Here is our question. Which of 15 sheets that contain molybdenum has a minimum direct gap of 1.48 eV, within 0.04 eV? We calculate the minimum direct gap for one candidate at a time, using rev-vdW-DF2 in Quantum ESPRESSO 7.5. Earlier calculations give the mean nearest-neighbour distance of each candidate. The table below lists these values.

```
candidate                           form  mean nearest-neighbour distance (Å)
WMoSe2S2                    single layer                               2.4535
Mo2Te3Se                    single layer                               2.6376
WMoTeS3                         2 layers                               2.4637
MoTe2               parallel, Te over Mo                               2.7319
WMoS4                           2 layers                               2.4117
Mo2Se3S                     single layer                               2.4708
MoSeS                parallel, S over Mo                               2.4543
MoSe2      turned 180°, Se over a hollow                               2.5363
MoTeSe     turned 180°, Te over a hollow                               2.6066
Mo3TeSe5                        2 layers                               2.5556
WMoO6                       single layer                               1.7858
Mo4Se5S3                        2 layers                               2.4602
Mo4Se7S                         2 layers                               2.4898
MoS2                            2 layers                               2.4089
WMoSe4                          2 layers                               2.5384
```

The mean nearest-neighbour distance is a good guide here. For sheets that contain molybdenum, earlier results show that a larger mean nearest-neighbour distance mostly means a smaller minimum direct gap. We choose candidates with this in mind.

Our first choice is WMoTeS3. For it we obtain 0.49 eV. The value lies below the target. The next candidate should have a smaller mean nearest-neighbour distance. WMoO6 has 1.7858 Å, and it gives 2.14 eV. The target is lower than this. We move to a crystal with a larger mean nearest-neighbour distance. That is MoS2, at 2.4089 Å. The result is 1.71 eV. The value lies above the target. The next candidate should have a larger mean nearest-neighbour distance. Mo4Se5S3 has 2.4602 Å, and it gives 1.45 eV. This crystal fits. The search is over.